Screening crystals of space group P4/mmm by maximum zone-centre phonon frequency without LO shift

Which of 12 crystals of space group P4/mmm has a maximum zone-centre phonon frequency without LO shift of 661.45 cm⁻¹, within 20.00 cm⁻¹? The maximum zone-centre phonon frequency without LO shift is calculated with LDA in Quantum ESPRESSO, one candidate at a time. For all candidates, the mean atomic mass is known in advance:

| candidate | mean atomic mass (u) |
|---|---|
| HfTaC2 | 96 |
| LiBr2F | 46 |
| ZrPbSeO2 | 82 |
| MgCdTe2 | 98 |
| MgZnO2 | 30 |
| YScN2 | 40 |
| TiSiCN | 25 |
| TaPd | 144 |
| CsBr2F | 78 |
| TiAl | 37 |
| InAg | 111 |
| ScInN2 | 47 |

Earlier results for crystals of space group P4/mmm show that those with a higher mean atomic mass mostly have a lower maximum zone-centre phonon frequency without LO shift. This guides the choice of the next candidate.

The calculation for TiAl, the first candidate, gives 318.70 cm⁻¹.

Below the target: the next choice is TiSiCN, with a lower mean atomic mass of 25 u, giving 654.85 cm⁻¹.

This is the crystal sought. It was found after two runs.